**Target band gap search in crystals that contain chlorine**

Using CP2K 2026.2 with PBE+D3(BJ), candidates from 12 crystals that contain chlorine are calculated one by one until one has a band gap of 5.29 eV within 0.20 eV. Structures used here were relaxed beforehand with PBEsol.

For guidance, the known mean atomic mass of each candidate appears in the following table.

```
candidate            mean atomic mass (u)
Li4H3Cl (Pm-3m)                         8
CaHgCl3 (R3c)                          69
K2ICl (P4/mmm)                         60
Li4HCl3 (Pm-3m)                        17
Ca3NCl3 (Pm-3m)                        34
Na5BrCl4 (R-3m)                        34
KBr2Cl (P4/mmm)                        59
Cs2AuSbCl6 (P4/mmm)                    80
Cd2AsCl (R3m)                          84
KCl (rock salt)                        37
Ag4Cl3F (P4/mmm)                       70
Rb4HCl3 (P4/mmm)                       56
```

Guiding the choice is a trend from earlier results for crystals that contain chlorine: those with a higher mean atomic mass mostly have a smaller band gap.

First up: Na5BrCl4, with a band gap of 4.26 eV.

Too low. Turning to a lower mean atomic mass, the next candidate is Li4HCl3 (17 u), which gives 5.15 eV.

The search ends here, after two runs: this crystal meets the target, 5.29 eV.